We sought the strain along [0001] under uniaxial stress at which the minimum direct gap of MgZnO2 (P3m1) reached 1.674 eV to within 0.005 eV, using PBE calculations in SIESTA. Only the settings -2, -1, 0, +1 and +2 % were accessible to the calculations.

The search began at 0 %, with a result of 1.696 eV.

Too high, with no direction known from one run: the next run was at +1 % and gave 1.674 eV.

This was within the tolerance, and the search ended after two runs.